**Pressure needed for a given mean nearest-neighbour distance of LiFeAgTe2 (C2/m)**

The question is at which pressure the mean nearest-neighbour distance of LiFeAgTe2 (C2/m) reaches 2.6587 Å, within 0.0030 Å. Calculations with PBEsol in VASP 6.6.1 answer it. Runs are available only at 0, 1.5, 3 and 6 GPa.

The first setting is 0 GPa. It gives 2.6770 Å.

So far the result is too high. Because pressure usually brings the atoms closer together, the search moved to 1.5 GPa. That run gave 2.6567 Å.

The search finished after two runs. The last result is within the tolerance.